### Screening films with (11-20) faces by their ionisation energy

Suppose we want a crystal with an ionisation energy of 5.57 eV, give or take 0.06 eV, among 11 films with (11-20) faces. We calculate the ionisation energy of the candidates one by one with WC, using GPAW. Before these calculations, the structures had been relaxed with another method, PBEsol. We begin with what earlier calculations tell us: the band gap of every candidate, shown in the table below.

```
candidate        crystal structure                   film  band gap (eV)
LiGaO2(11-20)                 R-3m                  5.8 Å           2.55
InTlS2(11-20)                 R-3m                  3.8 Å           1.62
Ge3TeSeS(11-20)               P3m1                  7.9 Å           0.76
Al2GaP3(11-20)                P3m1                  5.8 Å           0.39
MgZnTe2(11-20)                P3m1                  4.4 Å           3.02
CdZnS2(11-20)                    –  8 Å, S at the surface           2.13
SiC2(11-20)                  P-3m1                  4.4 Å           0.17
HgCdTe2(11-20)                 R3m                  6.9 Å           1.11
KBrO3(11-20)                   R3m                 14.8 Å           3.87
Hg2SeS(11-20)                 P3m1                  8.5 Å           0.88
ScAlN2(11-20)                 P3m1                  6.7 Å           2.30
```

A useful guide here comes from earlier results for films with (11-20) faces. In these, a larger band gap is mostly found together with a higher ionisation energy, and we chose candidates accordingly.

Our first choice is CdZnS2(11-20), with a calculated ionisation energy of 6.13 eV. We need to bring the value down, so the next crystal should have a smaller band gap. We pick Hg2SeS(11-20) (0.88 eV) and get 5.57 eV. This crystal fulfils the target of 5.57 eV. It is the one we were looking for, found after two runs.